**Which of the crystals of space group Imm2 has the maximum zone-centre phonon frequency without LO shift we want?**

Among 14 crystals of space group Imm2, which one has a maximum zone-centre phonon frequency without LO shift of 358.5 cm⁻¹, within 20.0 cm⁻¹? I find out with LDA calculations in CP2K, one crystal at a time. Here is the mean nearest-neighbour distance of each candidate, as known from previous calculations.

\begin{tabular}{lr}
\hline
candidate & mean nearest-neighbour distance (Å) \\
\hline
SiGe5 & 2.3887 \\
GeSn2C2 & 2.0132 \\
In3Sb2P & 2.6239 \\
Al3P2N & 2.0484 \\
In3BiAsP & 2.6373 \\
Si2Ge2PbC & 2.1032 \\
SiGe2 & 2.3791 \\
AlGa2As3 & 2.4336 \\
Cd4HgS5 & 2.5124 \\
Ga3BiAsP & 2.4576 \\
Al3AsP2 & 2.3633 \\
Al3BiAsP & 2.4628 \\
Si2Ge3Sn & 2.4021 \\
Al3PN2 & 1.9562 \\
\hline
\end{tabular}

To pick candidates, I rely on what earlier results show for crystals of space group Imm2: those with a larger mean nearest-neighbour distance mostly have a lower maximum zone-centre phonon frequency without LO shift. My first calculation is for Al3P2N, which gives 666.0 cm⁻¹. Since the value is too high, I move to SiGe5, whose mean nearest-neighbour distance is larger at 2.3887 Å. The result is 396.1 cm⁻¹. The last two results, joined by a straight line, point to a mean nearest-neighbour distance of about 2.4361 Å. I pick AlGa2As3, the nearest remaining candidate with 2.4336 Å, which gives 364.4 cm⁻¹. That fits 358.5 cm⁻¹ within the tolerance, and the search ends after three runs.